We want to find the biaxial strain in the (0001) plane at which Al2AsP (R3m) attains a density of 2.940 g/cm³, to within 0.010 g/cm³. This is done with a series of calculations using PBEsol in VASP. A run is possible at each of 0, +1.5, +3 and +4.5 %, and these are the only settings we can use.

We begin at 0 %, where the calculation yields 3.064 g/cm³. The result up to this point is too high. It is known that stretching a crystal usually lowers its density, so the setting has to be shifted accordingly, and with +3 % the calculation gives 2.934 g/cm³. The target is met at +3 %, where the result is 2.934 g/cm³. This took two runs.